A target maximum gap near the Fermi level among point defects in crystals that contain phosphorus

We're looking through 15 point defects in crystals that contain phosphorus for a maximum gap near the Fermi level of 3.51 eV, with a tolerance of 0.09 eV. The maximum gap near the Fermi level of each candidate is calculated with PBEsol in VASP 6.6.1 as we go.

The table below lists the change in volume per atom of each candidate, known from earlier calculations.

| candidate | crystal structure | defect | change in volume (%) |
|---|---|---|---|
| Be2SiGeP4 | I-4 | S-doped, cell of 32 atoms | -0.23 |
| HfPN3 | Amm2 | Ge-doped, cell of 30 atoms | 2.23 |
| In3AsP2 | I-4m2 | S-doped, cell of 30 atoms | 0.39 |
| AlGaIn3P5 | Imm2 | 10% Se | 2.15 |
| Al2AsP | R3m | In-doped, cell of 28 atoms | 1.46 |
| Ga3As2P | Imm2 | N-doped, cell of 30 atoms | -3.53 |
| AlInAsP | Pmn2_1 | 25% Sn | 1.11 |
| MgCdSn2P4 | I-4 | In-doped, cell of 32 atoms | 1.02 |
| TaPO5 | C2/c | Sn-doped, cell of 28 atoms | 3.78 |
| KPTeH2O3 | Cm | Ge-doped, cell of 32 atoms | 2.20 |
| AlGa2P3 | P3m1 | 25% Si | -1.38 |
| Al3Ga3Sb2P4 | Pmm2 | Te-doped, cell of 24 atoms | 0.14 |
| Al2In2SbP3 | Pm | Ge-doped, cell of 32 atoms | 0.80 |
| Al3Ga2As3P2 | Cm | 11.1% Si | -0.81 |
| GaAlP2 | P-4m2 | Mg-doped, cell of 32 atoms | 1.08 |

So for point defects in crystals that contain phosphorus, earlier results say the change in volume per atom and the maximum gap near the Fermi level mostly rise together. A larger change in volume per atom tends to mean a larger maximum gap near the Fermi level, and we pick on that basis.

1. The search opens with Al3Ga2As3P2 with 11.1% Si, with a maximum gap near the Fermi level of 1.32 eV.
2. This undershoots. The search turns to Sn-doped TaPO5, whose change in volume per atom is larger at 3.78 %. The result is 3.52 eV.

So this is the crystal we were looking for.